**Finding the biaxial strain in the (100) plane at which Ba2TiTaO6 (P4/mmm) reaches a target in-plane stress**

This section seeks the biaxial strain in the (100) plane that brings the in-plane stress of Ba2TiTaO6 (P4/mmm) to 2.9 GPa, within 0.6 GPa. The calculations are done with PET-OMat-S in UPET 0.3.1. Within this work, runs are possible at -2, -1, +1 and +2 % and at no other settings.

With -2 % as the first setting, the result is -7.2 GPa. It is known that more stretching needs more tensile stress. With the present value too low, the next run therefore uses +1 %, which yields 2.9 GPa. With this value inside the tolerance, the search is complete after two runs.